The question addressed is which biaxial strain in the (001) plane gives Cr4AlCuS8 (F-43m) an in-plane stress of -1.053 GPa to within 0.100 GPa. The answer comes from a series of CHGNet 0.3.0 calculations in the chgnet package. No runs can be made between the listed settings, which are -1.5, -0.75, +0.75 and +1.5 %.

At +0.75 %, the starting point, the result is 0.539 GPa. It is known that more stretching needs more tensile stress. With the value so far too high, the workflow continues on the side this indicates and calculates -0.75 %, which yields -0.516 GPa. A linear estimate based on the last two runs gives about -1.51 %, and the run at the nearest available setting, -1.5 %, results in -1.100 GPa. This result lies within the tolerance around the target of -1.053 GPa, so the search stops here after three runs.